## Finding a crystal with a chosen minimum direct gap among crystals that contain magnesium

We have 8 crystals that contain magnesium. We want one with a minimum direct gap of 5.61 eV, give or take 0.20 eV. Each candidate is calculated in turn, using DD-RSH-CAM in the unnamed plane-wave code. The structures used here were not relaxed with the same method. They had been relaxed with r2SCAN first. Below is the known mean atomic mass of each candidate.

```
candidate,structure,mean atomic mass (u)
MgZn3SeS3,R3m,49.45
MgTi2PbO6,Pmm2,42.32
MgZrN2,P3m1,35.89
MgSiAs2,I-42d,50.56
MgHfO3,R-3,50.16
SrMg2O3,Immm,30.70
MgCdTe2,I-42d,97.98
MgCdS2,I-42d,50.21
```

Among crystals that contain magnesium, a higher mean atomic mass mostly goes with a smaller minimum direct gap. This guides our choice.

Our first calculation is for SrMg2O3. It gives 6.81 eV. Too high, so the next pick has a higher mean atomic mass. That is MgTi2PbO6, at 42.32 u, and it comes out at 5.50 eV. This crystal is the one we were looking for.